Calculations with PBE+D3(BJ) in VASP are used to identify, among 10 crystals of space group P2_1/c, a crystal with a band gap of 0.94 eV, within 0.20 eV. Candidates are taken one at a time.

The table below lists the mean nearest-neighbour distance of each candidate as obtained in earlier calculations.

| candidate | mean nearest-neighbour distance (Å) |
|---|---|
| AlH3O3 | 1.1110 |
| GaH3O3 | 1.1302 |
| SbOF | 2.0749 |
| SiSe2 | 2.2923 |
| BiSe | 2.7584 |
| K2GeBr6 | 2.6960 |
| InTeI | 2.8961 |
| InH3O3 | 1.1608 |
| HfSe2 | 2.6613 |
| ZrSe2 | 2.6805 |

In selecting candidates, use was made of the observation that crystals of space group P2_1/c with a larger mean nearest-neighbour distance mostly have a smaller band gap, according to earlier results.

1. For the first candidate, GaH3O3, the band gap comes out as 4.06 eV.
2. This result is too high, so a crystal with a larger mean nearest-neighbour distance is taken next: SiSe2, with 2.2923 Å. It gives 1.99 eV.
3. A straight line through the last two results puts the target at a mean nearest-neighbour distance of about 2.8818 Å. Of the remaining candidates, InTeI comes nearest, with 2.8961 Å, and gives 0.93 eV.

Its value lies within the tolerance, and it is thus the crystal sought.